The aim was to find the biaxial strain in the (010) plane at which the minimum direct gap of Mg3Zn5O8 (Imm2) reached 1.35 eV, within 0.01 eV. Calculations with LDA in CP2K were used. The geometries came from an earlier relaxation with PBE. Runs were possible only at -0.75, 0, +0.75 and +1.5 %.

The first run, at 0 %, gave 1.45 eV. Too high, but one point did not fix the direction. A second run at +0.75 % gave 1.40 eV. From a straight line through the last two points, the target lay at about +1.50 %. A run at the nearest available setting, +1.5 %, returned 1.34 eV. This was close enough to 1.35 eV to end the search. In total it took three runs.